## Locating the biaxial strain in the (100) plane at which ZnSi2SnO6 (C2/c) reaches a set volume per atom

The aim is to find the biaxial strain in the (100) plane at which ZnSi2SnO6 (C2/c) has a volume per atom of 13.667 Å³, to within 0.020 Å³. Calculations use PBEsol in VASP. The available runs cover 0, +0.75, +1.5 and +2.25 % and no other settings.

We start at 0 % and obtain 13.400 Å³. The value so far is too low. Since stretching a crystal usually gives it more volume, the next run moves to +0.75 %. It gives 13.529 Å³. The straight line through the last two results meets the target at roughly +1.55 %. Running at the nearest setting, +1.5 %, gives 13.661 Å³. That meets the target of 13.667 Å³ within the tolerance. The search ends after three runs.